For Al3InP4 (Amm2), the strain along [100] under uniaxial stress is varied until the band gap equals 1.814 eV within 0.001 eV. Each run uses r2SCAN+rVV10 in VASP 6.6.1. Before these calculations, all structures had been relaxed with PBE. The available settings are restricted to 0, +0.75, +1.5 and +2.25 %.

Run 1 is made at 0 %. Result: 1.680 eV. Because the starting setting lies at the edge of the range and its result is too low, the remaining settings all lie on one side. Of these, +0.75 % is run next and yields 1.747 eV. A straight line through the two latest results gives about +1.50 %. The nearest setting that can be used is +1.5 %. It gives 1.812 eV. Continuing in the same direction, the next run is at +2.25 %. It gives 1.815 eV. This is within the tolerance of the target, and the search stops after four runs. Interpolated between the calculated points, exactly 1.814 eV lies at about +2.000 %.

All runs are collected in the following table in chronological order.

| strain (%) | band gap (eV) |
|---|---|
| 0 | 1.680 |
| 0.75 | 1.747 |
| 1.5 | 1.812 |
| 2.25 | 1.815 |